Search over share of O replaced by N for SiGe3O8 (P2/m). Goal: lattice parameter a = 4.4349 Å within 0.0010 Å. Runs: PET-OMat-S, UPET. Runs are available only at 0, 3.12, 6.25 and 12.5 %.

First run at 12.5 % gives 4.4503 Å. Result of the first run is above the target. That run already sat at the limit of the range, so the search can only move one way. 3.12 % gives 4.4344 Å. This is within the tolerance around the target of 4.4349 Å, so the search ends here after two runs. By interpolation, 4.4349 Å falls at roughly 3.41 %.